Looking through point defects in crystals that contain sulfur for the right change in volume per atom

The aim here is to find, among 12 point defects in crystals that contain sulfur, one with a change in volume per atom of −3.2 % to within 0.2 %. Each candidate gets its own PBE+D3(BJ) calculation in VASP 6.6.1, one after the other. From previous calculations we know the distance to the site's neighbours for every candidate. Here they are:

<table>
<tr><th>candidate</th><th>crystal structure</th><th>defect</th><th>mean distance to neighbours (Å)</th></tr>
<tr><td>Pt5Se8S2</td><td>P-3m1</td><td>12.5% Sb</td><td>2.631</td></tr>
<tr><td>Sn2SeS3</td><td>P3m1</td><td>5.56% I</td><td>3.038</td></tr>
<tr><td>TiMoS4</td><td>P-6m2</td><td>Sc-doped, cell of 24 atoms</td><td>2.490</td></tr>
<tr><td>WS2</td><td>P6_3/mmc</td><td>N-doped, +2% biaxial strain in the (0001) plane, cell of 24 atoms</td><td>2.027</td></tr>
<tr><td>Mo2TeSe2S</td><td>P3m1</td><td>Bi-doped, +1.6% biaxial strain in the (0001) plane, cell of 24 atoms</td><td>2.879</td></tr>
<tr><td>NbWSe2S2</td><td>P-6m2</td><td>25% N</td><td>2.044</td></tr>
<tr><td>NbW2MoS8</td><td>P-6m2</td><td>P-doped, cell of 36 atoms</td><td>2.425</td></tr>
<tr><td>ZrSnSeS3</td><td>P3m1</td><td>In-doped, cell of 24 atoms</td><td>2.620</td></tr>
<tr><td>Ga4Te2SeS</td><td>P3m1</td><td>P-doped, cell of 32 atoms</td><td>2.392</td></tr>
<tr><td>MoSeS</td><td>R3m</td><td>14.3% Sb</td><td>2.740</td></tr>
<tr><td>SnS2</td><td>CdI2 type</td><td>Hf-doped, −2.4% biaxial strain in the (0001) plane, cell of 27 atoms</td><td>2.547</td></tr>
<tr><td>SbSBr</td><td>Pnma</td><td>Se-doped, cell of 24 atoms</td><td>2.727</td></tr>
</table>

For point defects in crystals that contain sulfur, past results suggest that a larger change in volume per atom usually comes with a larger distance to the site's neighbours. We pick candidates with that in mind.

The first candidate is Se-doped SbSBr, and it gives 1.1 %. The value is too high, so we went for NbWSe2S2 with 25% N, which has a smaller distance to the site's neighbours of 2.044 Å. It gives −5.9 %. From the last two points, a straight line suggests a distance to the site's neighbours of about 2.307 Å. We picked P-doped Ga4Te2SeS, the closest remaining candidate at 2.392 Å, and got −1.2 %. The search ends here without a match. Going by the results so far and the rule that guided the search, the crystal we want should have a distance to the site's neighbours between 2.044 Å and 2.392 Å, but none of the untried candidates falls in that range. The closest result came from P-doped Ga4Te2SeS, at −1.2 %.